# Candidates among crystals with the Heusler structure that contain germanium for a required density of states near the Fermi level

A density of states near the Fermi level of 0.456 states/eV per atom, to within 0.030 states/eV per atom, is sought among 8 crystals with the Heusler structure that contain germanium. One candidate at a time is calculated with PBE in Quantum ESPRESSO.

For each candidate, the mean nearest-neighbour distance from earlier calculations is given in the table below.

| candidate | mean nearest-neighbour distance (Å) |
|---|---|
| LiAg2Ge | 2.7846 |
| MnCo2Ge | 2.4837 |
| Co2PdGe | 2.5532 |
| LiPd2Ge | 2.6328 |
| Co2PtGe | 2.5670 |
| Co2NiGe | 2.4574 |
| AuPd2Ge | 2.7627 |
| MnNi2Ge | 2.5142 |

Among crystals with the Heusler structure that contain germanium, those with a larger mean nearest-neighbour distance have mostly been found to have a lower density of states near the Fermi level. The choice is guided accordingly. The first crystal calculated is LiAg2Ge, with a density of states near the Fermi level of 0.254 states/eV per atom. Too low a value calls for a smaller mean nearest-neighbour distance, and LiPd2Ge, with 2.6328 Å, is calculated next, yielding 0.460 states/eV per atom. The target, 0.456 states/eV per atom, is met by this crystal, which is therefore the one sought.